# Search over pressure for a target volume per atom of CoGe (P2_13)

For CoGe (P2_13), the pressure is varied until the volume per atom comes to 12.1 Å³ within 0.1 Å³. Method: PBE, program: Quantum ESPRESSO 7.5. Only the settings 0, 5, 10, 15 and 20 GPa are available for calculation.

Starting at 0 GPa, a value of 12.4 Å³ is found. The value so far is too high. Since pressure lowers the volume per atom, the next setting was taken on the side this indicates: 10 GPa, which gave 11.8 Å³. The last two runs, joined by a straight line, put the target near 5.0 GPa. At 5 GPa, the nearest available setting, 12.1 Å³ is obtained. This falls within the tolerance, so no further settings were tried.